To answer at which pressure the lattice parameter a of Ca2AuN (Heusler) reaches 6.59 Å within 0.01 Å, runs with LAK in VASP 6.6.1 are carried out. Only the settings 0, 2.5, 5, 7.5 and 10 GPa were available for the runs.

Starting at 0 GPa, the calculation gives 6.78 Å. It is known that pressure usually shortens the lattice parameters. With the present value too high, the next run therefore uses 5 GPa, which yields 6.65 Å. The last two runs, joined by a straight line, place the target at about 7.3 GPa. At 7.5 GPa, the nearest setting to that, the result is 6.59 Å. This is within the tolerance, so the search ends here.

The complete set of runs, arranged in the order in which they were made, is given in the table that follows.

\begin{tabular}{lr}
\hline
pressure (GPa) & a (Å) \\
\hline
0 & 6.78 \\
5 & 6.65 \\
7.5 & 6.59 \\
\hline
\end{tabular}